I want the biaxial strain in the (0001) plane at which TiSiC2 (P3m1) has a volume per atom of 11.18 Å³, to within 0.01 Å³. The runs are LDA calculations in GPAW 26.7.0. I can only run the calculations at -2, -1, 0, +1 and +2 %.

The first setting I try is 0 %. Result: 11.24 Å³. The value so far is too high. Since stretching a crystal usually gives it more volume, I moved to -2 %, which gives 11.10 Å³.

From a straight line through the last two runs the target should lie at about -0.9 %. At -1 %, the closest I can use, I get 11.18 Å³. That is within the tolerance, so I stop here after three runs.

Below is each run from the steps above, kept in the order I carried them out.

| strain (%) | volume per atom (Å³) |
|---|---|
| 0 | 11.24 |
| -2 | 11.10 |
| -1 | 11.18 |